The maximum zone-centre phonon frequency without LO shift of crystals of space group Fm-3m and a search for a target value

The task is to find, among 11 crystals of space group Fm-3m, a crystal with a maximum zone-centre phonon frequency without LO shift of 288.3 cm⁻¹. The tolerance is 60.0 cm⁻¹. The calculations use PET-OMAD-S in UPET, one candidate at a time. The table below gives the volume per atom for each candidate. These values come from earlier calculations.

```
candidate  volume per atom (Å³)
Mg2FeH6                   7.066
K2TeCl6                  28.572
Li3Pb                    18.088
Cs2NaYF6                 18.294
Sr6BiAsN2                26.640
ScPb2SbS6                23.377
Sr6BiSbN2                27.319
Mg2ScTaS6                22.224
Sr6BiPN2                 26.321
Ba2RuH6                  13.963
ScF3                      9.123
```

Earlier results for crystals of space group Fm-3m show a pattern. Those with a larger volume per atom mostly have a lower maximum zone-centre phonon frequency without LO shift. This guides our choice among them.

The first crystal tried is Sr6BiPN2. The result is 428.9 cm⁻¹. Since the result is too high, the next candidate has a larger volume per atom. It is K2TeCl6, whose volume per atom is 28.572 Å³. The calculation gives 291.9 cm⁻¹. This is within the tolerance of the target. This crystal is the one we were looking for.